Using PBE+D3(BJ) in Quantum ESPRESSO, we calculate the minimum direct gap of GaInS2 (P-3m1) at several values of the biaxial strain in the (0001) plane until it reaches 1.29 eV, within 0.03 eV. Here the available settings are -1.5, -0.75, 0, +0.75 and +1.5 %, and results exist for no others.

The first run, at 0 %, gives 0.99 eV. The result falls short of the target, and one run cannot tell us which way to go. A second run at +0.75 % gives 0.85 eV.

Drawing a straight line through the last two results, we expect the target near −1.61 %. We therefore run at −1.5 %, the closest available setting, and obtain 1.29 eV. That is close enough to the target, and the search is complete after three runs.